SiGe2Sn (P31m) and biaxial strain in the (0001) plane: a step-by-step search for a wanted mean nearest-neighbour distance

In this example we want to find the biaxial strain in the (0001) plane at which the mean nearest-neighbour distance of SiGe2Sn (P31m) comes to 2.5103 Å, within 0.0020 Å. We answer this with calculations using GFN1-xTB in tblite 0.8.0. Only -3, -1.5, 0, +1.5 and +3 % are available as settings for the runs, and any answer must be chosen from among them.

We begin with a first run at -3 %, which gives 2.4637 Å.

Because the current value is too low, we need to push it the other way. Here a basic physical fact helps: stretching a crystal usually moves its atoms apart. Following it, we choose -1.5 % and obtain 2.4735 Å.

If we draw a straight line through the two most recent results, it meets the target near +4.1 %. We therefore run at +3 %, the closest available setting, and get 2.5097 Å.

The result lies within the tolerance, which means the search is finished. Reaching 2.5103 Å took three runs.